The aim is to find, among 13 crystals that contain indium, a crystal whose band gap is 0.32 eV to within 0.08 eV. The band gap was computed with WC in FLEUR, one candidate at a time. All structures were taken from an earlier relaxation with LDA. We list below the mean atomic mass of all candidates, which is known beforehand.

```
candidate	structure	mean atomic mass (u)
InN	zinc blende	64
Sc2InN3	C2/m	41
ScAlInN3	P3m1	38
AlIn2Sb3	P3m1	104
AlGaIn2O6	P-6m2	42
InAg6Sn	P4/mmm	110
In3Au2Pd2Sn	Amm2	134
In3AsP2	P3m1	80
Sc6InN7	Immm	34
GaInO2	P6_3/mmc	54
InS	I4/mcm	73
InPS4	I-4	46
Ga5InN6	P3m1	46
```

Among crystals that contain indium, a higher mean atomic mass mostly goes with a smaller band gap, according to earlier results. This guides which candidate to try next. The search begins with InAg6Sn. Its band gap is 0.00 eV. The value lies below the target. A crystal with a lower mean atomic mass is therefore next: AlIn2Sb3, whose mean atomic mass is 104 u. It gives 0.34 eV. This crystal satisfies the target of 0.32 eV, which ends the search.